Locating the biaxial strain in the (001) plane at which TiNb3O8 (C2/m) reaches a set density

For TiNb3O8 (C2/m), we look for the biaxial strain in the (001) plane at which the density equals 5.605 g/cm³ to within 0.010 g/cm³. Each run uses PBE in VASP. Runs are possible only at -4.5, -3, -1.5 and 0 %, so the answer is limited to these settings.

The search begins at 0 %, which gives 5.379 g/cm³. The current result is too low, and stretching a crystal usually lowers its density. The search accordingly continues with −3 % and obtains 5.519 g/cm³.

Drawing a straight line through the last two points gives about −4.8 %. The nearest setting we can use, −4.5 %, yields 5.609 g/cm³. With this, the target is met and the search is complete.